## Finding the biaxial strain in the (0001) plane that gives Ti6SeS5 (P-6m2) a chosen density

The question here is at which biaxial strain in the (0001) plane the density of Ti6SeS5 (P-6m2) reaches 4.961 g/cm³, within 0.010 g/cm³. I answered it with PBEsol calculations in VASP 6.6.1. The calculations can only be done at -1.5, -0.75, 0, +0.75 and +1.5 %.

The first calculation is at 0 %. The result is 4.979 g/cm³. So far the result is too high. Since stretching a crystal usually lowers its density, the next setting should be +1.5 %. The run with +1.5 % gives 4.881 g/cm³. The runs at 0 % and +1.5 % enclose the target. The setting +0.75 % lies between them. There the result is 4.929 g/cm³. The settings 0 % and +0.75 % are neighbours. The target of 4.961 g/cm³ lies between their results. Neither result is within the tolerance. The closest one is 0 %, with 4.979 g/cm³. A straight line between the two results reaches the target at about +0.27 %.

The table below lists all runs described above, in the order they were made.

```
strain (%),density (g/cm³)
0,4.979
1.5,4.881
0.75,4.929
```